This search looks for the pressure at which the lattice parameter c of LaInSb (I4_1md) comes to 19.87 Å, to within 0.01 Å. PBE calculations, run in SIESTA 5.4.2. The available settings are 0, 0.5, 1, 1.5 and 2 GPa, and no others can be run.

The first calculation, at 0 GPa, returns 20.15 Å.

Current result: too high. Because pressure usually shortens the lattice parameters, 0.5 GPa is the setting to try next. The run gives 20.06 Å.

Drawing a line through the last two results gives about 1.56 GPa. At 1.5 GPa the result is 19.90 Å.

Still short of the target. Further on, at 2 GPa: 19.83 Å.

Between 1.5 GPa and 2 GPa there is no further setting, and neither hits 19.87 Å within tolerance. Best result: 1.5 GPa, at 19.90 Å. Interpolating linearly between the two gives about 1.71 GPa for the target.